At which share of W replaced by Mo does the formation energy of W2SeS3 (single layer) reach -0.9379 eV/atom, within 0.0040 eV/atom? Calculations with LDA in GPAW 26.7.0 are used to find it. No settings other than 0, 25, 50, 75 and 100 % can be run.

The search begins at 25 %, which gives -0.9242 eV/atom. The value is too high, and a single point gives no direction. A second run at 75 % gives -0.9621 eV/atom. From the last two runs, a linear estimate gives roughly 43 %. The closest setting that can be used is 50 %. It yields -0.9405 eV/atom. That meets the target of -0.9379 eV/atom. Search complete.